Matching a target Debye temperature within crystals of space group P4mm that contain gallium

Which of these 10 crystals of space group P4mm that contain gallium reaches a Debye temperature of 538.5 K (within 9.0 K)? We check one candidate after another with PET-OMat-S calculations in UPET.

Earlier calculations give the mean nearest-neighbour distance for each candidate:

```
candidate      mean nearest-neighbour distance (Å)
AlGaNiRu                                      2.56
MnCr3AlGa                                     2.45
AlGaIrRu                                      2.60
ScAl2GaN4                                     2.02
Al3GaFeNi3                                    2.49
AlGaNiPd                                      2.55
AlGaCu2Rh2Ru2                                 2.57
TiGaNiRu                                      2.58
GaCoAgAu                                      2.61
NbGaRhRu                                      2.65
```

Among crystals of space group P4mm that contain gallium, a larger mean nearest-neighbour distance has mostly gone together with a lower Debye temperature in earlier results, which helps guide the choice here.

First up is AlGaIrRu, with a Debye temperature of 411.5 K. Since that falls short, we go for a smaller mean nearest-neighbour distance. MnCr3AlGa, with a mean nearest-neighbour distance of 2.45 Å, gives 538.4 K. So this crystal matches within the tolerance, and the search stops here.